# A wanted mean nearest-neighbour distance for Al2GaAs2P (P3m1), reached by changing the pressure

This search looks for the pressure that gives Al2GaAs2P (P3m1) a mean nearest-neighbour distance of 2.3539 Å, within 0.0030 Å. All runs use GFN1-xTB in tblite. The choice is limited to 0, 1.5, 3, 4.5 and 6 GPa. Runs at other settings are not possible.

The first run is at 4.5 GPa. It gives 2.3677 Å.

Current value: too high. Since pressure usually brings the atoms closer together, the search moves toward 6 GPa. The run at 6 GPa gives 2.3548 Å. This is close enough. The search is complete after two runs.